### Controlling the volume per atom of K2OsBrCl5 (I4mm) by biaxial strain in the (001) plane

The question is at which biaxial strain in the (001) plane the volume per atom of K2OsBrCl5 (I4mm) reaches 28.32 Å³, within 0.08 Å³. Calculations with PBE in VASP answer it. Calculations are available only at -3, -1.5, 0, +1.5 and +3 %, so the answer must be chosen from these settings.

A first calculation at 0 % yields 28.48 Å³.

It is known that stretching a crystal usually gives it more volume. The present value is too high, so the search moves to -3 % and obtains 27.61 Å³.

The next run is placed at -1.5 %, between -3 % and 0 %, whose results lie on either side of the target. It gives 28.06 Å³.

Neither -1.5 % nor 0 % reaches 28.32 Å³ within the tolerance, although their results enclose it and the two settings are neighbours. The better of them is 0 %, giving 28.48 Å³. A straight line between their results meets the target at about -0.6 %.

The table below lists all runs described above, in the order in which they were performed.

\begin{tabular}{lr}
\hline
strain (\%) & volume per atom (Å³) \\
\hline
0 & 28.48 \\
-3 & 27.61 \\
-1.5 & 28.06 \\
\hline
\end{tabular}